Which of 10 crystals of four elements has an elastic constant C44 of 106.20 GPa, within 2.00 GPa? The candidates were calculated one at a time with PET-MAD-S 1.6 in UPET 0.3.1 to answer this. For each candidate, the volume per atom is already known from previous calculations and is shown below.

```
candidate             volume per atom (Å³)
In4As2PN (P-42m)                      24.0
AlGa2PN2 (P3m1)                       13.6
Cu3Au2PdSn6 (R3)                      20.4
In6SbAs3P2 (P3m1)                     28.5
ZrHfCN (P3m1)                         12.4
Cs2TiWCl6 (P-3m1)                     26.6
Cs2CuBiCl6 (P4/mmm)                   29.9
GaIn6As5P2 (R3m)                      26.9
ScZn2Te3H (P-6m2)                     20.8
Cs4TiSnCl12 (P4/mmm)                  31.2
```

Earlier results for crystals of four elements show that those with a larger volume per atom mostly have a lower elastic constant C44, and this guided the choice of candidates.

For AlGa2PN2, the first candidate, the calculated elastic constant C44 is 69.53 GPa. Since the result lies below the target, the next candidate has a smaller volume per atom. It is ZrHfCN, at 12.4 Å³, and it gives 105.74 GPa. This is the crystal that was sought, and the search ends here.